Tuning the volume per atom of Pt2SnS6 (P-31m) through the biaxial strain in the (0001) plane

We look for the biaxial strain in the (0001) plane that gives Pt2SnS6 (P-31m) a volume per atom of 20.389 Å³, within 0.020 Å³, using PBE+D3(BJ) calculations in VASP. The available runs cover -2, -1, 0, +1 and +2 % and nothing in between.

At 0 %, the first calculation yields 20.186 Å³.

It is known that stretching a crystal usually gives it more volume. With the current value too low, the search moves to +2 % and obtains 20.400 Å³. The value meets the target of 20.389 Å³ within the tolerance. The search is complete after two runs.